### Search among crystals of four elements for a wanted elastic constant C44

Calculations with PBE in the unnamed plane-wave code were run one candidate at a time to find which of 11 crystals of four elements had an elastic constant C44 of 19 GPa, within 3 GPa. The formation energy of each candidate was already known from earlier calculations and is listed below.

```
candidate   structure  formation energy (eV/atom)
AlGaIn2P4        P3m1                     −0.3475
Al2Ga3AsP4        R3m                     −0.4867
AlGaIn2O6       P-6m2                     −1.9583
ZnPbSeS           R3m                     −0.5623
CdHgTeS         P-4m2                     −0.3254
CaLaTi2O6       Fm-3m                     −3.1545
HfAl2PbO6      P4/mmm                     −2.4416
CsAu3PCl         P3m1                     −0.4194
HfZn2SnO6          R3                     −2.0315
MgBe3Te2S2        R3m                     −0.7194
CaHf2PbO6      P4/mmm                     −2.8220
```

For crystals of four elements, earlier results had shown that the formation energy and the elastic constant C44 mostly moved in opposite directions, with a higher formation energy giving a lower elastic constant C44. We relied on this when choosing.

First, CaHf2PbO6 was calculated, giving an elastic constant C44 of 57 GPa.

Since the value was too high, the next candidate had a higher formation energy. This was AlGaIn2O6, with a formation energy of −1.9583 eV/atom, and it gave 97 GPa.

AlGaIn2O6 did not follow the rule of thumb, and its result ended further from the target. The formation energy therefore did not fully decide the outcome, and we carried on. With the result too high, we chose AlGaIn2P4, whose formation energy of −0.3475 eV/atom was higher. Its calculation gave 31 GPa.

That was too high, so a crystal with a higher formation energy came next: CdHgTeS, whose formation energy was −0.3254 eV/atom. It gave 17 GPa.

This crystal met the requirement, and no further candidates were checked.